We want to find the share of Cd replaced by Zn at which CdO (zinc blende) has a Debye temperature of 256 K, give or take 8 K. To get there, we run PBE in Quantum ESPRESSO 7.5. The runs are limited to 0, 25, 50, 75 and 100 %, with nothing in between.

At 100 %, the result is 391 K. Here the first run already used the outermost setting and landed too high. With only one side left to try, we take 50 %, and the result is 289 K. A straight line through the last two runs hits the target at about 34 %. The nearest setting we can use is 25 %, which gives 253 K. So we're within the tolerance, and that ends the search.